**Minimum direct gap across a set of crystals of space group I-4**

Which of 12 crystals of space group I-4 has a minimum direct gap of 2.02 eV, within 0.10 eV? The minimum direct gap is calculated with PBE in CP2K, one candidate at a time.

For each candidate, the volume per atom from earlier calculations is given in the table.

| candidate | volume per atom (Å³) |
|---|---|
| ZnHgSiSe4 | 27.1 |
| ZnHgSiS4 | 23.3 |
| AlGaCu2Se4 | 22.6 |
| ZrSi4C5 | 11.5 |
| GaInCu2S4 | 20.6 |
| Zr2HfGeO8 | 11.2 |
| Ca2WMoO8 | 13.5 |
| ZnHgSiTe4 | 33.8 |
| GeSnSe4 | 32.1 |
| AsPS4 | 26.0 |
| Si4GeC5 | 10.8 |
| BaSrHfSnO6 | 14.3 |

For crystals of space group I-4, earlier results indicate that the minimum direct gap is mostly smaller where the volume per atom is larger. The choice of candidates follows this.

1. The search begins with ZnHgSiTe4. Its minimum direct gap is 1.23 eV.
2. The value is too low, so we turn to AsPS4, whose volume per atom is smaller at 26.0 Å³. Its result is 1.17 eV.
3. Contrary to the rule of thumb, AsPS4 lies further from the target. The volume per atom alone does not decide the result, and the search goes on. Being below the target, this calls for a smaller volume per atom. GaInCu2S4, at 20.6 Å³, gives 0.21 eV.
4. GaInCu2S4 does not follow the expected trend: its result moved away from the target. Other factors besides the volume per atom matter, and further candidates are calculated. Being below the target, this calls for a smaller volume per atom. Si4GeC5, at 10.8 Å³, gives 2.31 eV.
5. A linear estimate from the last two results places the target near a volume per atom of 12.2 Å³. The closest remaining candidate is ZrSi4C5, at 11.5 Å³, with 2.06 eV.

With a result inside the tolerance, this is the crystal sought, found after five runs.